Tuning the volume per atom of Li8GeO6 (R-3) by biaxial strain in the (0001) plane

At what biaxial strain in the (0001) plane does the volume per atom of Li8GeO6 (R-3) equal 7.985 Å³ to within 0.020 Å³? This is determined by PBEsol calculations in VASP. Runs can be performed at -0.8, 0, +0.8 and +1.6 %, and at no other setting.

At +1.6 % the calculation yields 8.213 Å³. The setting +0.8 % is chosen next, since the value so far is too high and stretching a crystal usually gives it more volume. The calculation at +0.8 % gives 8.122 Å³. Since the value approached the target without reaching it, the setting is moved further, to 0 %, giving 8.033 Å³. A straight line through the last two runs reaches the target at about -0.43 %. The nearest available setting is -0.8 %, which gives 7.944 Å³. Between the neighbouring settings -0.8 % and 0 % the result passes 7.985 Å³, yet both results lie outside the tolerance. The best available setting is -0.8 %, giving 7.944 Å³. A linear estimate puts the target at roughly -0.43 %.